Which of 9 crystals that contain lead has a formation energy of -1.7043 eV/atom, within 0.1000 eV/atom? To answer this, the formation energy was calculated one candidate at a time using PBE in CP2K 2026.2.

For each candidate, the mean atomic mass is already known, as shown in the table below.

| candidate | mean atomic mass (u) |
|---|---|
| VGe2Pb (R3m) | 101 |
| Pb5SeS4 (C2/m) | 124 |
| CaZr2PbO6 (Pmm2) | 53 |
| SrSn2PbO6 (I-42m) | 63 |
| GeSnPbC (Pmm2) | 103 |
| SiPbC2 (I-42d) | 65 |
| Ca2TiPbO6 (Fm-3m) | 43 |
| ZrHf2Pb3O9 (Amm2) | 81 |
| ZrVPb2S6 (P-3m1) | 75 |

Among crystals that contain lead, previous results suggest that when the mean atomic mass is higher, the formation energy is mostly higher too, so this relation was used to select candidates. The first calculation was done for Ca2TiPbO6, and the result is -2.2416 eV/atom. As this is too low, a crystal with a higher mean atomic mass was needed, so SrSn2PbO6 (mean atomic mass of 63 u) came next and gave -1.6589 eV/atom. That is within the tolerance, which identifies this crystal as the one being searched for.